### Screening crystals of the Cu3Au type that contain tungsten for a target mean nearest-neighbour distance

Which of 8 crystals of the Cu3Au type that contain tungsten has a mean nearest-neighbour distance of 2.7800 Å, within 0.0050 Å? The candidates were calculated one at a time with PBEsol in the unnamed code to answer this. For every candidate, the table below gives the mean atomic mass, which was known beforehand.

| candidate | mean atomic mass (u) |
|---|---|
| Co3W | 90 |
| NbW3 | 161 |
| RuW3 | 163 |
| W3Mo | 162 |
| CuW3 | 154 |
| NiW3 | 153 |
| TaW3 | 183 |
| AgW3 | 165 |

Since earlier results for crystals of the Cu3Au type that contain tungsten mostly pair a higher mean atomic mass with a larger mean nearest-neighbour distance, candidates were chosen with this in mind. The first calculation, for CuW3, gives a mean nearest-neighbour distance of 2.7442 Å. Since the result lies below the target, the next candidate has a higher mean atomic mass. It is RuW3, at 163 u, and it gives 2.7824 Å. This is the crystal the search was looking for, so no further candidates were examined.